Selection by maximum zone-centre phonon frequency without LO shift among crystals with the cubic perovskite structure

Target for this search: a maximum zone-centre phonon frequency without LO shift of 1133 cm⁻¹, within 10 cm⁻¹, among 11 crystals with the cubic perovskite structure. The candidates are calculated one by one with PET-MAD-S 1.6 in UPET.

The candidates and their volume per atom, as obtained in earlier calculations, are as follows.

```
candidate  volume per atom (Å³)
SrZrO3                    14.23
SrHfO3                    13.94
LaAlO3                    10.77
SrNbO3                    13.18
SnPbO3                    13.58
SrTiO3                    11.92
BaLiF3                    12.63
CsCdF3                    17.89
LiPbH3                    10.57
HfPbO3                    14.08
BaCuF3                    14.99
```

The choice is guided by a trend seen in earlier results for crystals with the cubic perovskite structure: where the volume per atom is larger, the maximum zone-centre phonon frequency without LO shift is mostly lower.

For SrTiO3, the first candidate, the calculation gave 522 cm⁻¹. As the value is too low, the search moved to a smaller volume per atom, choosing LiPbH3 (10.57 Å³). The calculation gave 1130 cm⁻¹. The result matches the target of 1133 cm⁻¹, so this is the crystal that was looked for. The search took two runs.